Target: a transverse strain of −0.28 % (tolerance 0.05 %) for Zn2GaCuS4 (I-42m), to be reached by adjusting the strain along [001] under uniaxial stress. Method PET-OMat-S, code UPET. The available settings are -1.5, -0.75, +0.75 and +1.5 %, and runs at any other setting are not possible.

The first run, at −0.75 %, gives 0.27 %. The result so far is too high, and a crystal that is stretched in one direction usually shrinks across it. This points to +0.75 %. Result: −0.28 %. That meets the target of −0.28 %. Search complete.